This section locates the pressure at which the calculated lattice parameter a of NdYO3 (P3m1) equals 3.6935 Å, within 0.0020 Å. All runs use PBE in VASP. No setting other than 0, 2, 4 and 8 GPa can be sampled.

At 0 GPa, the initial calculation yields 3.7383 Å. The value obtained so far is too high. It is known that pressure usually shortens the lattice parameters, so the search moves to 2 GPa and obtains 3.7255 Å.

The last two results, joined by a straight line, meet the target at roughly 7.0 GPa. At 8 GPa, the nearest setting, the calculation yields 3.6929 Å. The result is close enough to the target of 3.6935 Å, so no further runs are needed.